Which biaxial strain in the (010) plane brings the density of ZrMoO5 (Pm) to 4.36 g/cm³, within 0.01 g/cm³, was established by successive revPBE calculations with SIESTA 5.4.2. Calculations are available only at -1, -0.5, 0, +0.5 and +1 %, so the search is confined to these settings.

At 0 %, the initial run yields 4.44 g/cm³. Because stretching a crystal usually lowers its density, a result that is too high points to the side of the range where +0.5 % lies, and the run at that setting gave 4.40 g/cm³. A linear estimate based on the two most recent runs places the target near +1.00 %, so the next calculation is made at +1 %, the closest available setting. It yields 4.37 g/cm³. This lies within the tolerance, and the search ended there.